# Search over biaxial strain in the (001) plane for a set strain normal to the plane in RbKAs2F12 (P-1)

Calculations with PBEsol, run in the unnamed plane-wave code, are used to find the biaxial strain in the (001) plane at which RbKAs2F12 (P-1) has a strain normal to the plane of 0.34 % to within 0.10 %. No settings other than -1.6, -0.8, +0.8 and +1.6 % are available for calculation.

A first run at +1.6 % yields -1.11 %.

The value so far is too low. Since a crystal that is stretched in a plane usually gets thinner across it, the next setting is -0.8 %, which gives 0.32 %.

That meets the target of 0.34 % within the tolerance, and the search stops after two runs.